## How the strain along [11-20] under uniaxial stress can be chosen to give Zn5Te2Se2S (R3m) a required volume per atom

We wish to determine the strain along [11-20] under uniaxial stress that brings the volume per atom of Zn5Te2Se2S (R3m) to 24.79 Å³, to within 0.02 Å³. The calculations are made in LAMMPS 22 Jul 2025 with Stillinger-Weber. The available settings are limited to -1.2, 0, +1.2 and +2.4 %, and the answer must be sought among these.

A first calculation is made at -1.2 %. The result is 24.48 Å³. Our result is too low, and we use what is known to decide the next step. As stretching a crystal usually gives it more volume, the appropriate setting is +1.2 %. With it we obtain 24.68 Å³. Assuming a straight line through the two most recent points, we expect the target at about +2.5 %. The run at +2.4 %, the nearest available setting, gives 24.79 Å³. This is within the tolerance of the target, so the search ends here after three runs.